# Mean nearest-neighbour distance of PdTe2 (CdI2 type) as a function of pressure

Which pressure gives PdTe2 (CdI2 type) a mean nearest-neighbour distance of 2.683 Å within 0.002 Å? Calculations with r2SCAN in GPAW answer this. Only 0, 1.5, 3 and 6 GPa can be used as settings for the runs.

The first run, at 0 GPa, gives 2.717 Å. The search moves to 3 GPa, because the value is too high and pressure usually brings the atoms closer together. The result there is 2.699 Å. The last two runs, joined by a straight line, point to about 5.7 GPa. At 6 GPa, the nearest setting available, the result is 2.682 Å. The tolerance is met, and the search concludes.